## The volume per atom of BeO (wurtzite) as a function of biaxial strain in the (0001) plane

We want to find the biaxial strain in the (0001) plane at which BeO (wurtzite) has a volume per atom of 7.72 Å³, to within 0.02 Å³. The calculations use Tersoff in LAMMPS. Only the settings 0, +1.2, +2.4 and +3.6 % can actually be computed here.

Our first calculation is at 0 %, and it gives 7.42 Å³. So far the result is too low. We know that stretching a crystal usually gives it more volume. That points us to +2.4 %, and this run gives 7.73 Å³. This lands close enough to 7.72 Å³, and we stop. Interpolated between the runs, the setting for exactly 7.72 Å³ comes out near +2.32 %.